Calculations with VASP at the rev-vdW-DF2 level were carried out candidate by candidate to find which of 11 crystals of space group Cm has a density of 5.52 g/cm³ within 0.20 g/cm³.

The following table lists the mean atomic mass, already known, for each of the candidates.

\begin{tabular}{lr}
\hline
candidate & mean atomic mass (u) \\
\hline
MgZn3O4 & 35.56 \\
ZrHf2Te4SeS & 118.85 \\
YAl3B2N6 & 22.96 \\
Bi2Sb2TeSe3S2 & 109.01 \\
GaIn7S8 & 70.62 \\
W2Se3S & 106.11 \\
As2Te2S & 87.42 \\
GeTe3S & 97.50 \\
NbWSe4 & 98.77 \\
Bi4Te5Se & 155.29 \\
Pt3GeO4 & 90.23 \\
\hline
\end{tabular}

In earlier results for crystals of space group Cm, crystals with a higher mean atomic mass mostly had a higher density as well, which guides the selection here. A first calculation for MgZn3O4 gives 4.85 g/cm³. As the result is too low, As2Te2S was taken next because of its higher mean atomic mass, 87.42 u, and it gives 5.46 g/cm³. As this value agrees with 5.52 g/cm³ within the tolerance, this is the crystal sought, and the search ends here.